### MgPbTeSe (P3m1): pressure required for a target lattice parameter c

At what pressure does the lattice parameter c of MgPbTeSe (P3m1) come to 8.4758 Å, within 0.0100 Å? This is settled by calculations with PBEsol in VASP. No settings other than 0, 1.5, 3 and 4.5 GPa were accessible to the calculations.

The search starts at 0 GPa, which gives 8.5868 Å. Since pressure usually shortens the lattice parameters and the present value is too high, 1.5 GPa is the natural next setting. It yields 8.4805 Å. This falls within the tolerance, which concludes the search.